The target is a band gap of 0.554 eV for Ga3As2P (P3m1). A deviation of up to 0.010 eV is acceptable. We change the pressure and calculate with LDA in SIESTA. Keep in mind how the structures were prepared. They were relaxed earlier with PBE. Keep in mind that only a few settings are available. They are 0, 2, 4 and 6 GPa.

At 0 GPa, the first calculation yields 0.390 eV. A result that is too low at the outermost setting leaves only one direction open. The subsequent run therefore used 2 GPa, for which the value was 0.559 eV. This is within the tolerance. So the search stops here.